The aim is to find the biaxial strain in the (0001) plane at which the density of TiSn2Se3S3 (P3m1) reaches 4.972 g/cm³, within 0.007 g/cm³. This is determined by calculations with PET-OMat-S+D3(BJ) in UPET. No settings other than 0, +0.8, +1.6 and +2.4 % are accessible to calculation.

The search begins at 0 %, where the result is 5.019 g/cm³. At this stage the result was too high. It is known that stretching a crystal usually lowers its density. Accordingly, the search moved to +1.6 %, where the calculated value was 4.920 g/cm³.

The straight line through the two most recent points crosses the target at about +0.76 %. A run at +0.8 %, the nearest available setting, gives 4.968 g/cm³. As this is within the tolerance of the target value, no further runs were made. The search required three runs.